We determine the strain along the line at right angles to a shortest lattice vector under uniaxial stress at which TiSeS (single layer) has a film height of 2.82 Å. The tolerance is 0.01 Å. Calculations use GFN1-xTB as implemented in tblite 0.8.0. Calculations are available only at -2.4, -1.2, 0, +1.2 and +2.4 %.

At 0 %, the first calculation yields 2.86 Å.
This value is too high. One run does not show the direction, so we try +2.4 %. It gives 2.82 Å.
The search is complete after two runs, as this result lies within the tolerance.